This record covers a search among 12 crystals of space group C2/m that contain cobalt for a Debye temperature of 450 K within 7 K. The Debye temperature of each candidate was calculated individually, using PBEsol in the unnamed code. The mean atomic mass was known for each candidate in advance:

| candidate | mean atomic mass (u) |
|---|---|
| TaCo5 | 79 |
| Co2NiCuSn4 | 89 |
| CoRuSi4 | 45 |
| Ti2Co3PtIr2 | 107 |
| Co3Ni2Si10 | 38 |
| TaCo2N3 | 57 |
| Co2CuBiO4 | 57 |
| Li3In2CoO6 | 34 |
| Ti2Co3Pt2Ir | 107 |
| Al2CoRh | 54 |
| Na2GaCoO4 | 30 |
| Co2Ni4Pt3 | 104 |

The candidates were ordered using a trend found in earlier results for crystals of space group C2/m that contain cobalt: those with a higher mean atomic mass mostly had a lower Debye temperature.

1. The initial candidate, Co2NiCuSn4, yielded a Debye temperature of 316 K.
2. The value was below the target. CoRuSi4 followed, with a lower mean atomic mass of 45 u, and yielded 484 K.
3. A straight-line estimate through the two latest results pointed to a mean atomic mass near 54 u. Among the candidates left, Al2CoRh (54 u) was closest. Its result was 455 K.

The requirement was met, and no further crystals were examined.